At what biaxial strain in the (010) plane does the band gap of AlInSbP (Pmm2) reach 0.78 eV, within 0.01 eV? We answer this with calculations using HSE06 in PySCF. Before these calculations, the structures were relaxed with a different method, r2SCAN. Only the following settings are available for runs: -1.5, -0.75, 0, +0.75 and +1.5 %.

Starting at 0 %, we find 0.82 eV.

The first value lies above the target. To learn which way to move, we add a run at -0.75 %, giving 0.78 eV. This is within the tolerance, so -0.75 % is our answer, with a value of 0.78 eV after two runs.